## Searching crystals of three elements for a chosen effective hole mass

Which of 12 crystals of three elements has an effective hole mass of 0.377 mₑ, within 0.060 mₑ? We calculate the effective hole mass for one candidate at a time with LDA in CP2K 2026.2.

The table below shows the band gap of each candidate, as found in earlier calculations.

| candidate | structure | band gap (eV) |
|---|---|---|
| B3Sb2As | Imm2 | 0.746 |
| AsTeI | P3m1 | 0.975 |
| ZnPbSe2 | P3m1 | 0.302 |
| CdCO3 | R-3c | 2.817 |
| IClO | R-3 | 0.764 |
| KTlBr2 | P-3m1 | 2.946 |
| ScInN2 | Pmn2_1 | 1.629 |
| ScSbTe3 | P3m1 | 0.656 |
| ZrGeO4 | Cmmm | 1.283 |
| GaInSe2 | P-6m2 | 0.405 |
| MgSnO3 | R-3 | 2.884 |
| Al4As3P | P-43m | 1.380 |

In crystals of three elements, a larger band gap tends to come with a larger effective hole mass. Earlier results show this, and it steers the next pick. Starting with ScSbTe3, we obtain 0.680 mₑ. That is too high. So we take a crystal with a smaller band gap: ZnPbSe2, at 0.302 eV. It gives 0.371 mₑ. This is the crystal we looked for.